### Finding the strain along [001] under uniaxial stress that gives CuBiTeO (P4/nmm) a chosen volume per atom

Problem: find the strain along [001] under uniaxial stress for which the calculated volume per atom of CuBiTeO (P4/nmm) lies within 0.03 Å³ of 18.84 Å³. Method: PET-OMAD-S, in UPET. Only the following settings are available for runs: -3, -1.5, 0, +1.5 and +3 %.

Starting at 0 %, we find 19.05 Å³. Our current result is too high. We know that stretching a crystal usually gives it more volume, and this tells us to move to −1.5 %. There the value is 18.93 Å³. Drawing a straight line through the last two results, we expect the target near −2.6 %. We run at −3 %, the closest setting available, and obtain 18.82 Å³. This result is close enough to the target of 18.84 Å³, and we stop here after three runs.